The task is to find the pressure at which MnSe (rock salt) has a maximum atomic spin moment of 4.374 μB, to within 0.004 μB, using calculations with HSE06 in the unnamed plane-wave code. The structures entering these calculations come from an earlier relaxation with PBE. Only 0, 2, 4 and 6 GPa are available as settings for the runs, and any answer must be chosen from among them.

Our first run is at 2 GPa, and it comes out at 4.427 μB.

Because the result is too high and a single run says nothing about the direction, we add a run at 6 GPa. The result is 4.374 μB. Since the value now falls within the tolerance, no further runs are needed, and the search finishes after two runs.